The question for GaAlP2 (Pmn2_1) is at which biaxial strain in the (001) plane its volume per atom reaches 20.2 Å³, within 0.1 Å³. We answer it with PBE calculations in CP2K 2026.2. It is worth keeping in mind that the runs are limited to a fixed set of settings, namely -3, -1.5, 0, +1.5 and +3 %.

We start at 0 % and obtain 20.9 Å³.

Our current result is too high. We know from physics that stretching a crystal usually gives it more volume. This points to -1.5 % as the next setting, and the calculation gives 20.6 Å³.

A linear estimate based on the last two runs places the target at roughly -3.5 %. At -3 %, the closest setting we can use, the result is 20.2 Å³.

Since this lies within the tolerance, no further runs are needed. In total the search took three runs.